Matching a desired change in volume per atom within a set of point defects in crystals that contain germanium

The question here is which of 11 point defects in crystals that contain germanium has a change in volume per atom of 0.343 %, within 0.060 %. The change in volume per atom is calculated one candidate at a time with PBEsol in the unnamed code. Earlier calculations provide the distance to the site's neighbours for every candidate, as summarised below.

```
candidate   crystal structure                      defect  mean distance to neighbours (Å)
CoPtSiGe               Pmc2_1  Fe-doped, cell of 32 atoms                             2.54
Ge2Sn3                     Cm  In-doped, cell of 30 atoms                             3.10
Ca3GeO                  Pm-3m   S-doped, cell of 40 atoms                             2.53
Si2Ge3C                  P3m1  Ga-doped, cell of 54 atoms                             2.33
Si3Ge3SnC                Pmm2                    16.7% Al                             2.14
Si5Ge6Pb                 P3m1  As-doped, cell of 36 atoms                             2.60
Si4Ge5Sn                  R3m  Al-doped, cell of 40 atoms                             2.44
SiGe2Sn                  P3m1  Ga-doped, cell of 32 atoms                             2.45
NiPdGe2                P2_1/m                    12.5% Ga                             2.59
WMoSi2Ge2                Amm2  Mn-doped, cell of 36 atoms                             2.62
Zr3SiGe2N8               Imm2  In-doped, cell of 28 atoms                             2.24
```

In earlier results for point defects in crystals that contain germanium, crystals with a larger distance to the site's neighbours were mostly found to have a smaller change in volume per atom. This is taken into account when selecting the next candidate.

The search begins with Fe-doped CoPtSiGe. Its calculated change in volume per atom is 0.023 %. The result lies below the target. We therefore move to a smaller distance to the site's neighbours and calculate Ga-doped SiGe2Sn (2.45 Å), which yields 0.338 %. This crystal is the one sought, and the search ends with two runs in total.